### Candidates among crystals that contain aluminium for a required formation energy

For 16 crystals that contain aluminium, the formation energy is computed one by one with PBE using Quantum ESPRESSO, until a value of -2.863 eV/atom within 0.100 eV/atom is found.

Earlier calculations have given the volume per atom for every candidate. These values are collected below.

```
candidate	structure	volume per atom (Å³)
Ti6AlSiC4	P-6m2	12.41
Al2Cu	antifluorite	16.07
AlGa2P3	P3m1	20.89
Al2AsP	Pmc2_1	22.15
AlIn2As2P	Cm	26.33
BaZrAl2O6	R32	11.22
Y2ScAlO6	Fm-3m	11.48
LaAl4	I4/mmm	21.30
MgZnAl4O8	F-43m	9.77
Zr2HfAl	Heusler	20.88
LaAlO3	I4/mcm	11.18
Al3SbAsP3	Pmm2	23.91
AlGa5Bi6	Cm	33.40
Al2AsP	R-3m	17.50
Al2Co2Cu	I4/mmm	12.27
Hf4AlNi4Sn	P4/m	16.59
```

In earlier results for crystals that contain aluminium, the volume per atom and the formation energy mostly rise together: a larger volume per atom is accompanied by a higher formation energy. The choice of candidates follows this trend.

The first crystal calculated is Hf4AlNi4Sn, with a formation energy of -0.574 eV/atom. As the value lies above the target, MgZnAl4O8 is selected, having a smaller volume per atom of 9.77 Å³. It gives -2.772 eV/atom. The target, -2.863 eV/atom, is met by this crystal, which is therefore the one sought.